For 11 single layers, the question is which one reaches an electron affinity of 4.74 eV within 0.10 eV. One candidate after another is calculated with PBEsol, using Quantum ESPRESSO.

Values of the band gap, taken from earlier calculations, are shown for every candidate in the table.

| candidate | band gap (eV) |
|---|---|
| HgPbBr4 | 1.955 |
| AlGaPBr | 0.435 |
| CdHgBr4 | 2.211 |
| ZrSnN2Cl2 | 1.348 |
| ZnCdCl4 | 4.105 |
| Sc2CdSe4 | 1.258 |
| In4Br3Cl | 2.088 |
| GaN | 2.340 |
| Zr2Hf4Se11S | 0.431 |
| CdGeBr6 | 1.570 |
| Hf2SnS6 | 1.027 |

Earlier results for single layers show that those with a larger band gap mostly have a smaller electron affinity, and this guides the choice. First in line is CdGeBr6. Its calculated electron affinity is 5.35 eV. Too high a result leads to CdHgBr4, a candidate with a larger band gap (2.211 eV). The calculation gives 4.72 eV. With this value inside the tolerance, the search is complete after two runs.